At which biaxial strain in the (001) plane does the mean nearest-neighbour distance of Cu2GeSe3 (Imm2) reach 2.4192 Å, within 0.0004 Å? We answer this with PBE calculations in GPAW. Calculations are available only at -1.5, -1, -0.5 and 0 %.

Starting at 0 % gives 2.4222 Å. The value is too high. Since stretching a crystal usually moves its atoms apart, the next setting is -1 %, which gives 2.4163 Å. The linear estimate is about -0.51 %. Its nearest available setting, -0.5 %, returns 2.4192 Å. This is within tolerance of the target, and no further runs are needed.